Which strain along [100] under uniaxial stress brings the minimum direct gap of Sc2AlGaO6 (Cm) to 3.86 eV? We accept results within 0.01 eV. Each run is done with VASP 6.6.1 at the PBEsol level. The list of possible settings is fixed: -1.5, -1, -0.5 and 0 %. Runs at other settings are not possible.

At 0 %, the first calculation gives 3.83 eV. Run one sat at the edge of the available settings. The value it gave was too low. So the search can only move one way from here. Next up is −0.5 %, which gives 3.86 eV. This value is close enough to the target of 3.86 eV. The search took two runs.